Finding the biaxial strain in the (001) plane that gives Ta (bcc) a chosen mean nearest-neighbour distance

This part searches for a value of the biaxial strain in the (001) plane that brings the mean nearest-neighbour distance of Ta (bcc) to 2.873 Å. Results within 0.002 Å count as a match. The method is PBE, and the program is GPAW 26.7.0. The calculations can only be done at -2, -1, 0, +1 and +2 %.

The first run, at +1 %, gives 2.883 Å.

So far the result is too high. Since stretching a crystal usually moves its atoms apart, the next setting should be 0 %. The run with 0 % gives 2.874 Å.

This value is close enough to 2.873 Å. No further runs are needed.